In this example we had 13 crystals of space group P3m1 and wanted to find one with an elastic constant C33 of 106 GPa, within 9 GPa. We calculated the elastic constant C33 with PET-MAD-S 1.6 in UPET, one candidate at a time. The mean nearest-neighbour distance of each candidate was already known from earlier calculations. We listed these values in the table below.

| candidate | mean nearest-neighbour distance (Å) |
|---|---|
| Ga5InSb4As2 | 2.5704 |
| Hf2TaNbN4 | 2.2142 |
| Be2Cd2HgSe5 | 2.4274 |
| Zn4SeS3 | 2.3471 |
| BeCd3SeS3 | 2.4139 |
| Al2BSbP2 | 2.2208 |
| ScAl2Ga3N6 | 1.9310 |
| Al3B3Sb5P | 2.3225 |
| Si4GePb | 2.4078 |
| Zn3CdSe4 | 2.4751 |
| Al3SbAs2 | 2.4957 |
| Zn2HgS3 | 2.3777 |
| Al2GaSbP2 | 2.4112 |

Our choice was guided by earlier results for crystals of space group P3m1. In those, a larger mean nearest-neighbour distance had mostly come with a lower elastic constant C33.

The first candidate was Zn4SeS3, and its elastic constant C33 came out as 136 GPa. The last value was too high, so we looked for a larger mean nearest-neighbour distance. With 2.3777 Å, Zn2HgS3 fit, and it gave 134 GPa. The result was above the target. We therefore picked BeCd3SeS3, with a larger mean nearest-neighbour distance of 2.4139 Å, and got 128 GPa. This was too high, so next we chose a crystal with a larger mean nearest-neighbour distance: Be2Cd2HgSe5, whose mean nearest-neighbour distance is 2.4274 Å. It gave 127 GPa. Since the value was too high, the next candidate needed a larger mean nearest-neighbour distance. We took Zn3CdSe4 (2.4751 Å), which gave 111 GPa. This was the crystal we had been looking for, so the search stopped here.